# Crystals that contain silicon: locating a crystal by its melting point

Among 9 crystals that contain silicon, I searched for a melting point of 1434.03 K within 40.00 K, running r2SCAN in VASP for one candidate at a time. A machine-learned potential gave a first melting point, which was then corrected to r2SCAN. Known shear moduli from earlier calculations, per candidate:

```json
[
  {"candidate": "MoSi2", "structure": "I4/mmm", "shear modulus (GPa)": 195.8},
  {"candidate": "ZrSi", "structure": "Cmcm", "shear modulus (GPa)": 96.6},
  {"candidate": "CdSiAs2", "structure": "I-42d", "shear modulus (GPa)": 34.8},
  {"candidate": "NbSi2", "structure": "I4/mmm", "shear modulus (GPa)": 141.5},
  {"candidate": "WSi2", "structure": "I4/mmm", "shear modulus (GPa)": 207.3},
  {"candidate": "Ca2Si", "structure": "antifluorite", "shear modulus (GPa)": 27.0},
  {"candidate": "CdSiP2", "structure": "I-42d", "shear modulus (GPa)": 43.0},
  {"candidate": "Mg2Si", "structure": "antifluorite", "shear modulus (GPa)": 51.9},
  {"candidate": "Cu2HgSiTe4", "structure": "I-42m", "shear modulus (GPa)": 24.1}
]
```

The choice is guided by earlier results for crystals that contain silicon, where a higher shear modulus mostly came with a higher melting point.

The calculated melting point of MoSi2, the first candidate, is 2240.07 K.

Too high. Moving to a lower shear modulus, I ran ZrSi (shear modulus 96.6 GPa) and got 2506.96 K.

ZrSi goes the wrong way relative to the trend. Shear modulus alone does not decide the outcome. Since the value is too high, a lower shear modulus is needed. Ca2Si, with 27.0 GPa, gives 1461.27 K.

That is close enough to 1434.03 K to be within the tolerance, so this crystal is the one sought.